Task: find the pressure that gives CaHfAl2O6 (R32) a mean nearest-neighbour distance of 1.925 Å, within 0.001 Å. The answer comes from PBE calculations done in Quantum ESPRESSO 7.5. The available settings are 0, 2.5, 5, 7.5 and 10 GPa, and no others can be run.

The first setting is 0 GPa, and it gives 1.951 Å.

So far the result is too high. It is known that pressure usually brings the atoms closer together. This points to 5 GPa as the next setting, which gives 1.935 Å.

Drawing a straight line through the last two results puts the target near 8.1 GPa. The next run is at 7.5 GPa, the nearest setting available, and gives 1.928 Å.

The value moved toward the target without reaching it. The next run is further along, at 10 GPa, and gives 1.921 Å.

No available setting meets the target. The neighbouring settings 7.5 GPa and 10 GPa give results on either side of 1.925 Å, but both miss the tolerance. Closest is 7.5 GPa, at 1.928 Å. Linear interpolation puts the target at about 8.6 GPa.